The aim is to find the strain along [010] under uniaxial stress at which the volume per atom of LaLuO3 (Pnma) reaches 14.797 Å³, within 0.020 Å³, using PBE calculations in VASP. The available settings are -3, -1.5, 0, +1.5 and +3 %, and runs at settings in between are not possible.

A first run at 0 % comes out at 14.693 Å³. So far the result is too low. It is known that stretching a crystal usually gives it more volume. Following this, the search moves to +1.5 % and obtains 14.797 Å³. The search is complete after two runs, since the value meets the tolerance.